## Screening of crystals that contain cobalt with respect to mean nearest-neighbour distance

Among 14 crystals that contain cobalt, the one with a mean nearest-neighbour distance of 2.321 Å, within 0.020 Å, was sought. The mean nearest-neighbour distance was calculated for one candidate at a time at the PBEsol level with GPAW. The mean atomic mass of each candidate, which is already known, is listed in the following table.

| candidate | mean atomic mass (u) |
|---|---|
| CoNi3H4 (Pm-3m) | 29.9 |
| CoNiPdPt (Pmmm) | 104.8 |
| Be2CoNi (Heusler) | 33.9 |
| Al3Co (P4/mmm) | 35.0 |
| CoW5 (Cmmm) | 163.0 |
| MnCo (P4/mmm) | 56.9 |
| Fe2Co5Ni (P4/mmm) | 58.1 |
| CoSi (NiAs type) | 43.5 |
| TiAl8Co4 (I4/mmm) | 38.4 |
| CoPtW2 (Pmm2) | 155.4 |
| Co3WSi3Ge (R3) | 64.7 |
| Al7Co5Pt2 (P2/m) | 62.4 |
| CoNi3 (Cu3Au type) | 58.8 |
| Co3W (P6_3/mmc) | 90.2 |

For crystals that contain cobalt, earlier results indicate that the mean nearest-neighbour distance is mostly larger when the mean atomic mass is higher. This relation was applied in selecting the candidates. The search was started with Fe2Co5Ni, giving 2.452 Å. The result lay above the target. Accordingly, a candidate with a lower mean atomic mass was selected, namely CoNi3H4 (29.9 u), which gave 1.835 Å. According to a linear estimate, the target corresponded to a mean atomic mass of about 52.1 u. The next candidate was MnCo (56.9 u), which gave 2.436 Å. A crystal with a lower mean atomic mass was required, since the result was too high. For Be2CoNi, with 33.9 u, the calculation yielded 2.233 Å. A straight line through the last two results put the target at a mean atomic mass of about 43.9 u. Of the candidates left, CoSi came nearest, at 43.5 u, and gave 2.303 Å. This crystal matches the target of 2.321 Å within the tolerance and was accordingly taken as the result of the search.